Task: set the strain along [0001] under uniaxial stress so that the band gap of Al2AsP (R3m) is 1.275 eV, within 0.006 eV. Method: LDA. Program: CP2K. The available settings are -1.5, 0, +1.5 and +3 %. No other setting can be run.

Run 1 is at +3 %. It gives 1.209 eV. Run 1 was at an end of the available range. The value was too low. The search continues on the one remaining side. Setting +1.5 % gives 1.278 eV. The result is close enough to the target. No further run is needed. An interpolation between runs gives about +1.57 % for exactly 1.275 eV.